At which strain along [0001] under uniaxial stress does the mean nearest-neighbour distance of ZnSiS3 (R3c) reach 2.3050 Å, within 0.0005 Å? This section answers the question with PET-OMat-S calculations in UPET. You may choose only among -1, 0, +1 and +2 %, since no other settings can be run.

As a starting point, we take 0 %. The result is 2.3029 Å. The result lies too low. One point alone does not show the trend, so we add a run at +1 %, which yields 2.3000 Å.

A straight line through the last two runs reaches the target at about -0.7 %. The nearest available setting is -1 %, which gives 2.3048 Å. With this result close enough to 2.3050 Å, the search ends after three runs.